Among 11 films with (110) faces, one with an ionisation energy of 4.491 eV is sought. The tolerance is 0.100 eV. Calculations run one by one with SIESTA and PBE. These calculations start from structures relaxed with PBEsol.

Each candidate has a band gap from earlier calculations. These values are collected in the table.

```
candidate	crystal structure	film	band gap (eV)
GeSn(110)	zinc blende	10.8 Å, H-capped	0.635
YAuPb(110)	half-Heusler	4.8 Å	0.479
ZnBe3O4(110)	Amm2	5.1 Å	3.305
MgZnHF3(110)	Cmcm	9.0 Å	5.563
Zr3Sn3Se2S10(110)	–	8 Å, Se at the surface	0.717
InN(110)	zinc blende	10.6 Å	0.505
Sc4AlN5(110)	I4/mmm	8.8 Å	0.379
Ca3CdO4(110)	P4/mmm	9.5 Å	2.056
BN(110)	zinc blende	8.9 Å	2.310
WSiO4(110)	I4_1md	4.3 Å	0.656
ZnSiAs2(110)	I-42d	7.9 Å	0.627
```

Earlier results for films with (110) faces show a trend. Those with a larger band gap mostly have a higher ionisation energy. This guides the choice of candidate.

1. For Zr3Sn3Se2S10(110), the first candidate, the ionisation energy is 5.842 eV.
2. This is above the target. The next candidate should have a smaller band gap. The choice is Sc4AlN5(110) (0.379 eV), which gives 3.355 eV.
3. The last two results, joined by a straight line, suggest a band gap of about 0.533 eV. Among those left, InN(110) (0.505 eV) is closest, and it gives 5.069 eV.
4. The value is too high. The search moves to a smaller band gap. For YAuPb(110), with 0.479 eV, the result is 3.566 eV.

No match was found. For the wanted crystal, the band gap should lie between 0.479 eV and 0.505 eV. This follows from the results so far and from the rule that guided the search. No candidate left untried falls between these values. The result nearest to this range was that of InN(110), at 5.069 eV.